### Tuning the band gap of BP (zinc blende) by biaxial strain in the (111) plane

The aim is to find the biaxial strain in the (111) plane that brings the band gap of BP (zinc blende) to 1.976 eV, to within 0.020 eV. Each run is a calculation with HSE06 in Quantum ESPRESSO 7.5. All structures used here had previously been relaxed with r2SCAN. Calculations are available only at -3.6, -2.4, -1.2 and 0 %.

The search begins at 0 %, which gives 2.047 eV.

The search began at the end of the range of settings, where the result came out too high. This leaves settings on one side only. With -2.4 % the calculation gives 1.852 eV.

By a linear estimate from the last two runs, the target lies at about -0.9 %. The closest setting that can be used is -1.2 %, and it gives 1.969 eV.

The result is within the tolerance, and with that the search is complete after three runs.